Selection of crystals of three elements by maximum zone-centre phonon frequency without LO shift

Among 11 crystals of three elements, one is sought whose maximum zone-centre phonon frequency without LO shift equals 707.8 cm⁻¹ to within 20.0 cm⁻¹. Candidates are calculated in turn with PET-OMAD-S, using UPET. For each of the candidates, the volume per atom is already known from previous calculations and is shown below.

| candidate | volume per atom (Å³) |
|---|---|
| InCuO2 (P6_3/mmc) | 13.7 |
| TaNb2C3 (P-6m2) | 11.3 |
| Cu2AgSn (Pmn2_1) | 15.3 |
| In7Au4Sb (Amm2) | 23.6 |
| MgHgTe2 (I-42d) | 34.0 |
| HfSnO4 (P-4m2) | 11.2 |
| MgGeP2 (I-42d) | 21.9 |
| AuPd2Bi (Heusler) | 17.7 |
| Ta5NbN6 (Pmm2) | 10.6 |
| AgGaS2 (I-42d) | 21.0 |
| TaVC2 (P4/mmm) | 10.0 |

Within crystals of three elements, earlier calculations show that a lower maximum zone-centre phonon frequency without LO shift mostly accompanies a larger volume per atom. Candidates are chosen with this in mind. In7Au4Sb is calculated first and gives 147.0 cm⁻¹. The value lies below the target. The search therefore turns to TaVC2, whose volume per atom of 10.0 Å³ is smaller, and obtains 694.0 cm⁻¹. This crystal therefore meets the requirement, and the search ends.